### Finding a wanted band gap among crystals that contain zinc

Here the question is which of 11 crystals that contain zinc has a band gap of 0.453 eV, within 0.100 eV. To answer it, I calculate the band gap with PBEsol in VASP, one crystal at a time.

The following table lists the formation energy for every candidate, as known from earlier calculations.

| candidate | structure | formation energy (eV/atom) |
|---|---|---|
| Zn2Pb2Te2SeS | P3m1 | -0.3380 |
| Y2Zn17 | R-3m | -0.2592 |
| CsZnAs3O6 | R3 | -1.3611 |
| SrZn4S5 | R-3m | -0.7947 |
| ZnSnSbP | I2_12_12_1 | -0.0492 |
| ZnCd2HgO4 | P3m1 | -0.8940 |
| ZnAlGaSe4 | I-4 | -0.7039 |
| V2Zn5Pt | C222 | -0.0509 |
| K4ZnHgCl8 | Pm | -1.5402 |
| ZnCoTe2 | P-3m1 | -0.0830 |
| VZnO3 | Cmcm | -2.0328 |

Among crystals that contain zinc, a higher formation energy mostly goes with a smaller band gap, as earlier results show. This tells me which candidate to try.

My first calculation is for VZnO3, and it gives 0.667 eV. Too high, so the next candidate should have a higher formation energy. I pick K4ZnHgCl8, with -1.5402 eV/atom, which gives 3.097 eV. I expected K4ZnHgCl8 to come closer, but its result moved away from the target. The formation energy is clearly not all that counts, so I continue. Since the value is too high, I choose a crystal with a higher formation energy, namely ZnSnSbP at -0.0492 eV/atom. Its result is 0.000 eV. A straight line through the last two results puts the target at a formation energy of about -0.2673 eV/atom. Of the crystals left, Y2Zn17 comes nearest, with -0.2592 eV/atom, and it gives 0.000 eV. Too low, so the next candidate should have a lower formation energy. I pick Zn2Pb2Te2SeS, with -0.3380 eV/atom, which gives 0.520 eV. That matches the target of 0.453 eV, and I stop after five runs.